Exercise: matching an elastic constant C33 within a set of crystals of space group P3m1

Problem: which of 15 crystals of space group P3m1 has an elastic constant C33 of 164.84 GPa, within 8.00 GPa? The elastic constant C33 is calculated for one candidate at a time with PBE in the unnamed plane-wave code.

For each candidate, the mean nearest-neighbour distance from earlier calculations is listed here.

| candidate | mean nearest-neighbour distance (Å) |
|---|---|
| Si2Ge | 2.3932 |
| Mg4SiSn3P8 | 2.4187 |
| Hg3TeS2 | 2.6297 |
| In2SbP | 2.6614 |
| MgZnO2 | 1.9953 |
| ZnSnSeS | 2.5239 |
| Al2PN | 2.0374 |
| Ge11Sn | 2.5155 |
| Si2Sn | 2.4900 |
| Si2Pb | 2.5302 |
| Si3SnC2 | 1.9953 |
| HfNbCrN3 | 2.1052 |
| Zn3HgSe2S2 | 2.4420 |
| CdHg2S3 | 2.5820 |
| AlGaInAs3 | 2.5120 |

Since earlier results for crystals of space group P3m1 show that a larger mean nearest-neighbour distance mostly comes with a lower elastic constant C33, the mean nearest-neighbour distance serves as a guide.

Starting with HfNbCrN3, the calculation gives an elastic constant C33 of 296.92 GPa. Too high, then. Next is AlGaInAs3, whose mean nearest-neighbour distance of 2.5120 Å is larger, and it yields 118.38 GPa. A straight line through the last two results puts the target at a mean nearest-neighbour distance of about 2.4061 Å. Of the remaining candidates, Mg4SiSn3P8 (2.4187 Å) comes nearest and gives 98.15 GPa. Against the rule of thumb, the result for Mg4SiSn3P8 moved away from the target, so mean nearest-neighbour distance is not all that counts. The search continues. As the value falls short of the target, the next candidate should have a smaller mean nearest-neighbour distance. This is Si2Ge, at 2.3932 Å, which gives 171.95 GPa. Here we have found the crystal in question, and no further run is needed.